The task is to pick out, from 15 crystals of four elements, one with a density of 3.63 g/cm³ within 0.20 g/cm³. The candidates are calculated singly with PET-MAD-S 1.6 in UPET. Below is the mean atomic mass for every candidate, known before the search starts.

\begin{tabular}{lr}
\hline
candidate & mean atomic mass (u) \\
\hline
Sr2TiSnO6 (P4/mmm) & 43.8 \\
Ta2NbWO8 (Imm2) & 63.9 \\
ZnCd3Te2Se2 (Cmm2) & 102.0 \\
LaYNi2S6 (P4/mmm) & 53.8 \\
Ga2CuSbS2 (I-4m2) & 64.8 \\
Rb2CuBiF6 (P4/mmm) & 55.7 \\
Zn3Cd2SeS4 (R3m) & 62.8 \\
HfW2SnTe8 (C2/m) & 140.5 \\
Zr2TiMoN4 (P2/m) & 47.8 \\
TaW3Si6Ge2 (Cm) & 87.2 \\
RbKSr2Cl6 (Cmmm) & 51.3 \\
Al2GaBAs4 (P-42m) & 54.3 \\
AlB4As2P3 (R3m) & 31.3 \\
SnPbTeSe (R3m) & 133.1 \\
GaGeBiTe4 (I-4m2) & 123.1 \\
\hline
\end{tabular}

In earlier results for crystals of four elements, those with a higher mean atomic mass have tended to show a higher density, and we use that to choose the next candidate.

1. First up is Zr2TiMoN4, with a density of 7.27 g/cm³.
2. The value is too high, so we went for AlB4As2P3, which has a lower mean atomic mass of 31.3 u. It gives 3.71 g/cm³.

That matches the target of 3.63 g/cm³, so this crystal is our answer and the search is done.